**Thickness of a film with (11-20) faces needed to reach a target surface energy in NiCu3 (R-3m)**

We look for the thickness of a film with (11-20) faces at which the surface energy of NiCu3 (R-3m) equals 1.616 J/m², allowing a tolerance of 0.004 J/m². The answer comes from calculations with SevenNet-0 in SevenNet 0.13.0. The runs were limited to 3.7, 5, 6.2 and 7.5 Å, and any answer has to be chosen from among these settings.

We begin at 5 Å, where the calculation gives 1.636 J/m².
Too high so far. A second point is needed to see the direction, and the run at 3.7 Å gives 1.708 J/m².
That moved away from the target. We therefore turn to the other side and try 6.2 Å, obtaining 1.624 J/m².
Going on in the same direction, the next calculation is at 7.5 Å. It gives 1.615 J/m².
That result is close enough to the target of 1.616 J/m², and no further runs are needed.